**Matching the band gap of KTlO (C2/m) to a goal through the share of K replaced by Cs**

The question here is at which share of K replaced by Cs the band gap of KTlO (C2/m) reaches 1.09 eV, within 0.01 eV. We answer it with PBEsol calculations in the unnamed plane-wave code. The available settings are limited to 0, 25, 50, 75 and 100 %.

Our first try is at 50 %, which gives 1.26 eV. Since the value is too high and one run shows no direction, we add a run at 25 %. It comes out at 1.20 eV. The last step went the right way but not far enough, so we go on to 0 %. It gives 1.09 eV. That is within the tolerance, so the search ends here.